Using PBEsol in VASP, runs at several settings of the pressure are made until the lattice parameter a of Mg4ZnSnO6 (P2/m) lies within 0.0040 Å of 5.2713 Å. Calculations are available only at 0, 2, 4 and 6 GPa.

The first run, at 0 GPa, gives 5.3487 Å. It is known that pressure usually shortens the lattice parameters. With the value so far too high, the search moves to 4 GPa, which yields 5.2966 Å. Drawing a straight line through the last two results gives about 5.9 GPa for the target. We use 6 GPa, the nearest available setting, and obtain 5.2734 Å. The result lies within the tolerance, so the search stops here.